Matching a target Debye temperature among crystals of space group Pm

We search 11 crystals of space group Pm for one with a Debye temperature of 246.99 K within 20.00 K, calculating the Debye temperature with SevenNet-0 in SevenNet 0.13.0 for one candidate at a time.

For every candidate, the mean atomic mass is already known and appears in the following table.

```
candidate    mean atomic mass (u)
Al5B3N8                        17
Ni3PdGe4                       72
Mg3Cu5O8                       32
Ti2PdRuGe4                     74
Ni2Pt2SiGe3                    94
GdY3Al4O12                     36
In8As5P3                       87
Ni3IrSi4                       60
Al2Ga2Sb3P                     74
Si2GeSnO8                      31
Si7SnC8                        26
```

Among crystals of space group Pm, a higher mean atomic mass mostly goes with a lower Debye temperature in earlier results. We use this trend to choose the next candidate.

The search begins with Al2Ga2Sb3P, which yields 226.38 K.

To bring the value up, we select Ni3IrSi4, whose mean atomic mass of 60 u is lower, and obtain 336.37 K.

The straight line through the last two results meets the target at a mean atomic mass of about 71 u, so Ni3PdGe4, with 72 u, comes next. It gives 253.62 K.

This crystal is the one sought, and the search ends.